In this exercise we search among 13 crystals of two elements for one whose volume per atom is 11.93 Å³ within 0.80 Å³. Each candidate is calculated in turn with SCAN in VASP.

For each candidate we already know the mean atomic mass, as shown in the following table.

| candidate | structure | mean atomic mass (u) |
|---|---|---|
| GaN | NiAs type | 41.9 |
| SrBr2 | rutile | 82.5 |
| OsSe2 | Pa-3 | 116.1 |
| Ge9Pb | Imm2 | 86.1 |
| WMo | Cmmm | 139.9 |
| SiC | wurtzite | 20.0 |
| SbO2 | fluorite | 51.3 |
| V3Cr | Fm-3m | 51.2 |
| AlIn | P4/mmm | 70.9 |
| TlBr | CsCl type | 142.1 |
| CdAu3 | Cu3Au type | 175.8 |
| TaNi | P4/nmm | 119.8 |
| IrSb3 | Im-3 | 139.4 |

To guide the choice, we use what earlier results for crystals of two elements show, namely that a higher mean atomic mass usually comes with a larger volume per atom.

The search opens with OsSe2, whose volume per atom is 17.43 Å³. Since the result is too high, we choose Ge9Pb, whose mean atomic mass of 86.1 u is lower. The calculation gives 24.51 Å³. Contrary to our rule of thumb, Ge9Pb takes us further from the target. Clearly the mean atomic mass does not decide everything, and the search goes on. We are above the target and therefore move to a lower mean atomic mass. For SiC, at 20.0 u, we find 10.30 Å³. Joining the last two results by a straight line, we expect the target near a mean atomic mass of 27.6 u. The closest remaining candidate is GaN, at 41.9 u, which yields 9.61 Å³. The result for GaN moved away from the target, against the rule of thumb, so the mean atomic mass is not all that counts. We continue the search. We are below the target and therefore move to a higher mean atomic mass. For SbO2, at 51.3 u, we find 11.93 Å³. This is the crystal we were looking for, and it took five runs to find it.